Calculations with MACE-MPA-0 in MACE determine which shear strain between [001] and [100] brings the mean nearest-neighbour distance of Cd7Sn (P4/mmm) to 3.124 Å, within 0.003 Å. Runs are possible only at the following settings: 0, +1.5, +3 and +4.5 %.

At 0 %, the first calculation yields 3.180 Å. The first run used the outermost setting and gave a value that is too high. Only settings on one side remain, so the next run uses +3 %. It gives 3.147 Å. A straight line through the two latest results gives about +5.1 %. The nearest setting that can be used is +4.5 %. It gives 3.125 Å. The value is within the tolerance. The search ends.